The question here concerns TiO2 (I4_1/amd): for what thickness of a film with (001) faces is its electron affinity equal to 4.80 eV, within 0.01 eV? I address it with PBEsol, as implemented in the unnamed code. Calculations are available only at the following settings: 7.2, 9.6, 11.9 and 14.3 Å.

The first run, at 9.6 Å, gives 4.77 eV. This is too low. Since one run does not tell me in which direction to move, I made a second run at 14.3 Å, which gives 4.82 eV. The results at 9.6 Å and 14.3 Å fall on either side of the target. A run at 11.9 Å, between them, gives 4.80 eV. With this result inside the tolerance, no further runs are needed. The search took three runs.